Screening crystals of space group P4/mmm that contain bromine for a target Debye temperature

Which of 9 crystals of space group P4/mmm that contain bromine has a Debye temperature of 134 K? A deviation of up to 5 K is accepted. The Debye temperature is computed with PET-OMAD-S in UPET 0.3.1, for one crystal after another.

Earlier calculations give the volume per atom for every candidate. They are listed below.

| candidate | volume per atom (Å³) |
|---|---|
| CsCaIBr2 | 38.8 |
| LuBi2BrO4 | 16.9 |
| K2BrCl | 32.9 |
| K2IBr | 39.3 |
| CsCdIBr2 | 35.6 |
| Rb2IBr | 44.7 |
| Rb2BrCl | 37.7 |
| Cs2AuPBr6 | 30.5 |
| Na2BrCl | 24.2 |

The choice of candidates is guided by earlier results for crystals of space group P4/mmm that contain bromine. In these, the Debye temperature is mostly lower when the volume per atom is larger.

The search starts with CsCdIBr2. The result is 166 K.

Since the value is too high, the next crystal needs a larger volume per atom. K2IBr has a volume per atom of 39.3 Å³. Its calculated value is 143 K.

This result is too high. The next candidate therefore has a larger volume per atom. It is Rb2IBr, with a volume per atom of 44.7 Å³. Its result is 122 K.

The search is complete, and it did not find the wanted crystal. Its volume per atom should fall between 39.3 Å³ and 44.7 Å³, given the results and the rule used to choose candidates. No remaining candidate falls there. The closest result, 143 K, belongs to K2IBr. This took three runs in all.